Screening crystals that contain gallium for a target elastic constant C33

Among 11 crystals that contain gallium, we seek one with an elastic constant C33 of 294 GPa ± 9 GPa, computing candidates in turn with PET-OMAD-S using UPET. Previously calculated volumes per atom of the candidates are given below.

```
candidate          volume per atom (Å³)
Sc5GaAs6 (P4/mmm)                  19.9
Y2AlGa2N5 (I-4m2)                  13.5
NaGaTeSe (P4/mmm)                  23.6
Al3GaPN3 (P3m1)                    12.7
GaIr2As (P-6m2)                    16.1
Ga3Pt2 (P-3m1)                     16.3
AlGa2As2N (I-4m2)                  18.4
AlGa2In2As5 (R3m)                  25.0
GaInAsP (R3m)                      24.1
Ga2CdS4 (I-4)                      22.2
ZnAlGaSe4 (I-4)                    23.5
```

For crystals that contain gallium, earlier results link a larger volume per atom mostly to a lower elastic constant C33. This guides the selection.

The calculation begins with GaInAsP and yields 128 GPa. The result falls short of the target. Next is Ga3Pt2, with a smaller volume per atom of 16.3 Å³, which yields 233 GPa. To raise the result, the next candidate has a smaller volume per atom: Y2AlGa2N5 at 13.5 Å³, yielding 182 GPa. Against the rule of thumb, the value for Y2AlGa2N5 moved away from the target. The volume per atom is therefore only a partial guide, and the search proceeds. To raise the result, the next candidate has a smaller volume per atom: Al3GaPN3 at 12.7 Å³, yielding 296 GPa. The search stops here: this is the crystal sought.